For Ti2CN (Pmmm), we look for the share of Ti replaced by Zr at which the lattice parameter a equals 3.060 Å within a tolerance of 0.002 Å. The answer is found by running PET-MAD-S 1.6 calculations in UPET 0.3.1 at several settings. The settings available for runs are 0, 4.17, 8.33 and 16.67 %, and each run uses exactly one of them.

The first run, at 16.67 %, gives 3.082 Å. The search began at one end of the settings, where the result turned out too high. Only one direction was left open after that, and the following run, at 4.17 %, gave 3.046 Å.

According to a linear estimate based on the last two runs, the target is reached at about 9.0 %. The nearest available setting is 8.33 %, where the result is 3.059 Å. The result falls within the tolerance around the target 3.060 Å, which ended the search after three runs.